**Reaching a chosen density in CdPbS2 (I4/mcm) by adjusting the pressure**

For CdPbS2 (I4/mcm), the pressure giving a density of 7.485 g/cm³ within 0.030 g/cm³ is sought through r2SCAN calculations in the unnamed code. Runs are available at 0, 1.5, 3, 4.5 and 6 GPa and at no intermediate values.

A first calculation at 0 GPa returns 7.002 g/cm³. At this stage the result is too low. It is known that pressure raises the density. The search therefore moves to 3 GPa, which yields 7.335 g/cm³.

From a straight line through the two latest results, the target lies near 4.4 GPa. We use 4.5 GPa, the closest setting, and obtain 7.483 g/cm³. This lies within the tolerance of the target, so the search ends after three runs.